Finding the biaxial strain in its plane at which SbI3 (single layer) reaches a target mean nearest-neighbour distance

Calculations with PBEsol in GPAW determine at which biaxial strain in its plane the mean nearest-neighbour distance of SbI3 (single layer) reaches 3.016 Å within 0.001 Å. Calculations are available only at -1.6, -0.8, 0, +0.8 and +1.6 %.

The first run, at 0 %, gives 3.013 Å. The result is too low. It is known that stretching a crystal usually moves its atoms apart, which points to +1.6 %. The run at +1.6 % gives 3.019 Å.

A straight line through the last two runs reaches the target at about +0.80 %. The nearest available setting, +0.8 %, gives 3.016 Å. This lies within tolerance, so the search stops after three runs.